### Finding the right thickness of a film with (100) faces for a chosen mean nearest-neighbour distance in LaClO (P4/nmm)

The question here is which thickness of a film with (100) faces brings the mean nearest-neighbour distance of LaClO (P4/nmm) to 2.5379 Å, within 0.0030 Å. We answer it with SevenNet-l3i5+D3(BJ) calculations in SevenNet. The possible settings are 4.1, 6.2, 8.3 and 10.3 Å. Runs at other values are not an option.

A first calculation at 4.1 Å yields 2.5065 Å. The opening run sat at one end of the range of settings, and its value was too low. With only one direction left to explore, we move to 8.3 Å, which produces 2.5460 Å.

The target sits between what 4.1 Å and 8.3 Å gave, so the next run goes in between, at 6.2 Å, and yields 2.5359 Å. That is within the tolerance, so the search ends here after three runs.

For reference, here are all the runs, in the order they were carried out.

```
thickness (Å),mean nearest-neighbour distance (Å)
4.1,2.5065
8.3,2.5460
6.2,2.5359
```